Matching the volume per atom of TaNbAsP (Imm2) to a goal through the strain along [100] under uniaxial stress

The question here is at which strain along [100] under uniaxial stress the volume per atom of TaNbAsP (Imm2) reaches 16.46 Å³, within 0.02 Å³. We answer it with PET-MAD-S 1.6 calculations in UPET. The available settings are limited to -3, -1.5, 0, +1.5 and +3 %.

The first run, at +1.5 %, gives 16.76 Å³. Our current value is too high, and stretching a crystal usually gives it more volume. The search therefore moves to 0 %, which gives 16.65 Å³. From a straight line through the previous two runs, the estimate is about −2.6 %. The next run is at −3 %, as near to it as we can get, giving 16.45 Å³. The result is close enough to the target, so we are done after three runs.